Choosing the pressure for a desired density in Ta2NbCo9 (P4/mmm)

Using PBE as run in Quantum ESPRESSO, calculations are performed for Ta2NbCo9 (P4/mmm) at several values of the pressure until its density lies within 0.030 g/cm³ of 11.636 g/cm³. It should be kept in mind that the runs are restricted to the settings 0, 5, 10 and 15 GPa.

The search begins at 0 GPa, where the result is 11.400 g/cm³. So far the value is too low. Since pressure raises the density, the next setting should lie on the side that corrects this, and 5 GPa was chosen. It gave 11.625 g/cm³. With this result the target of 11.636 g/cm³ is met within the tolerance, and the search ends.